### Finding the pressure that gives Bi2S2O (P4/nmm) the wanted mean nearest-neighbour distance

We're searching for the pressure that gives Bi2S2O (P4/nmm) a mean nearest-neighbour distance of 2.47 Å, plus or minus 0.01 Å, by running rev-vdW-DF2 in VASP at several settings. The set of possible runs is limited to 0, 2, 4 and 8 GPa.

We start at 4 GPa and get 2.49 Å. The current value is too high. It is known that pressure usually brings the atoms closer together. Following that, the next setting is 8 GPa, with a result of 2.47 Å. This result is within the tolerance, which ends the search.